I searched 9 crystals of three elements for a minimum direct gap of 7.17 eV, allowing 0.20 eV. The calculations were made with GLLB-SC in GPAW, one candidate after another. The crystal structures had been relaxed beforehand with PBEsol. The mean atomic mass is already known for every candidate and is listed below:

| candidate | mean atomic mass (u) |
|---|---|
| MgHfN2 (I-42d) | 57.70 |
| BaTeSe (Fmmm) | 114.63 |
| CaCO3 (Pnma) | 20.02 |
| ZnPbS2 (Cm) | 84.17 |
| SiGe3O8 (R-3) | 31.16 |
| CuAgBr2 (R3m) | 82.81 |
| ZnPbSe2 (P3m1) | 107.63 |
| NaTaO3 (R3c) | 50.39 |
| Si2CN4 (Aea2) | 17.74 |

In earlier results for crystals of three elements, the mean atomic masses and minimum direct gaps mostly move in opposite directions, a higher mean atomic mass going with a smaller minimum direct gap. I used this when choosing among the candidates.

The first calculation, for SiGe3O8, gave 3.49 eV. The result being too low, the next candidate was Si2CN4, which has a lower mean atomic mass (17.74 u). It gave 7.16 eV. This crystal is therefore the one sought, found after two runs.